Target: a minimum direct gap of 1.0 eV for Al2PN (P3m1), give or take 0.1 eV. The setting to find is the thickness of a film with (11-20) faces. Calculations are done with PBEsol in Quantum ESPRESSO 7.5. The available settings are 3.5, 5.2, 6.9 and 8.6 Å. There are no runs at any other setting.

First run, at 6.9 Å: 1.5 eV. Too high, and one run alone gives no direction. At 8.6 Å the result is 1.1 eV. Inside the tolerance. The search finishes after two runs.